Question: at which share of Ti replaced by Sc does the lattice parameter c of Ti (hcp) reach 4.82 Å, within 0.03 Å? We answer this with r2SCAN calculations in VASP 6.6.1. Runs are only possible at 0, 12.5, 50, 87.5 and 100 %.

Starting point: 100 %. This gives 5.20 Å. Run one sat at the edge of the available settings. The value it gave was too high. So the search can only move one way from here. Next up is 87.5 %, which gives 5.09 Å. A linear estimate from the last two points puts the target near 57 %. We run 50 %, the closest setting. It gives 4.82 Å. This value is close enough to the target of 4.82 Å. The search took three runs.